Setting the band gap of AlN (wurtzite) through the strain along [11-20] under uniaxial stress

At what strain along [11-20] under uniaxial stress does the band gap of AlN (wurtzite) come to 4.982 eV, within 0.009 eV? The runs below, done with r2SCAN+D3(BJ) in VASP 6.6.1, answer this. I should mention that the geometries were relaxed with PBEsol before these calculations were done. I should say that runs are possible at -2.4, -1.6, -0.8 and 0 % and at nothing in between.

The first run, at 0 %, gave 4.860 eV. The first run was at one end of the available settings, and its result came out too low. That leaves only the settings on one side, so the next run used −0.8 %, which gives 4.920 eV. The linear estimate from the two latest runs is about −1.63 %. At −1.6 %, the nearest setting available, the result was 4.979 eV. This result is close enough to 4.982 eV, so no further runs are needed. The search took three runs in total.